At what pressure does Al2CuSnS5 (P3m1) have a mean nearest-neighbour distance of 2.4120 Å, within 0.0020 Å? LDA runs in SIESTA are used to find out. At 0, 2, 4 and 8 GPa a run is possible, and at no other setting.

Run one: 8 GPa, giving 2.3821 Å. The value so far is too low. Since pressure usually brings the atoms closer together, the next setting is 4 GPa. It gives 2.4019 Å. By a linear estimate, the target lies near 2.0 GPa. The next run uses the nearest setting, 2 GPa, and returns 2.4128 Å. This lies within the tolerance. Done in three runs.